Searching crystals that contain phosphorus for a set Young's modulus

The task was to find, among 9 crystals that contain phosphorus, one whose Young's modulus was 91.39 GPa within 4.00 GPa. Candidates were calculated one at a time with PET-OMAD-S in UPET. Each candidate's volume per atom, taken from earlier calculations, is given in the table.

```json
[
  {"candidate": "Al3AsP2", "structure": "I-4m2", "volume per atom (Å³)": 21.235},
  {"candidate": "InPt5P", "structure": "P4/mmm", "volume per atom (Å³)": 15.512},
  {"candidate": "InCdPS", "structure": "R3m", "volume per atom (Å³)": 25.126},
  {"candidate": "Ga3InAs2P2", "structure": "Pm", "volume per atom (Å³)": 22.651},
  {"candidate": "Ga5Bi3P2", "structure": "Imm2", "volume per atom (Å³)": 26.284},
  {"candidate": "B8P7N", "structure": "P3m1", "volume per atom (Å³)": 10.775},
  {"candidate": "GaInAsP", "structure": "Pm", "volume per atom (Å³)": 23.961},
  {"candidate": "AlPSe4", "structure": "I-4", "volume per atom (Å³)": 25.349},
  {"candidate": "AlGa2As2P", "structure": "Cm", "volume per atom (Å³)": 21.883}
]
```

The choice was guided by earlier results for crystals that contain phosphorus: a larger volume per atom mostly went with a lower Young's modulus.

The search began with B8P7N, at 355.14 GPa. Since the result was too high, we chose InCdPS, with a larger volume per atom of 25.126 Å³. It gave 65.32 GPa. A straight line through the last two results put the target at a volume per atom of about 23.835 Å³. Of those left, GaInAsP came nearest, at 23.961 Å³, and gave 83.60 GPa. A linear estimate from the last two results gave a volume per atom of about 23.465 Å³. The closest remaining candidate was Ga3InAs2P2 (22.651 Å³), which gave 92.23 GPa. That matched the target of 91.39 GPa, so the search stopped after four runs.